# Crystals of three elements with a given shear modulus

Which of 13 crystals of three elements has a shear modulus of 111.02 GPa, within 4.00 GPa? The shear modulus is calculated with PET-OMat-S in UPET 0.3.1, one candidate at a time. The table lists the volume per atom of every candidate, taken from earlier calculations.

<table>
<tr><th>candidate</th><th>structure</th><th>volume per atom (Å³)</th></tr>
<tr><td>NbAlRu2</td><td>Heusler</td><td>14.9</td></tr>
<tr><td>Cu2AgRh</td><td>Pmm2</td><td>14.1</td></tr>
<tr><td>V3CN2</td><td>C2/m</td><td>8.9</td></tr>
<tr><td>GaSbO4</td><td>C2/m</td><td>12.9</td></tr>
<tr><td>Al5Cu4Ag</td><td>C2/m</td><td>14.8</td></tr>
<tr><td>BaCu2S3</td><td>Cmcm</td><td>21.0</td></tr>
<tr><td>HfV3O8</td><td>C2/m</td><td>10.9</td></tr>
<tr><td>Zn2TeSe</td><td>P-4m2</td><td>26.5</td></tr>
<tr><td>Ta2MnFe</td><td>P4/mmm</td><td>14.3</td></tr>
<tr><td>SrZrSi2</td><td>Amm2</td><td>23.0</td></tr>
<tr><td>Ga5BP6</td><td>P3m1</td><td>19.3</td></tr>
<tr><td>CdHg5S6</td><td>Pm</td><td>26.8</td></tr>
<tr><td>Na2Cd3Se4</td><td>P-43m</td><td>29.4</td></tr>
</table>

Among crystals of three elements, a larger volume per atom has mostly gone with a lower shear modulus in earlier results. The choice of the next candidate relies on this, within crystals of three elements only.

The search begins with Al5Cu4Ag, whose shear modulus comes out at 52.29 GPa. The next candidate, V3CN2, has a smaller volume per atom of 8.9 Å³ and gives 163.59 GPa. By linear estimate from the last two results, the target lies near a volume per atom of 11.7 Å³. The closest remaining candidate, HfV3O8 at 10.9 Å³, gives 107.81 GPa. This crystal is the one that was looked for. No further candidates are checked.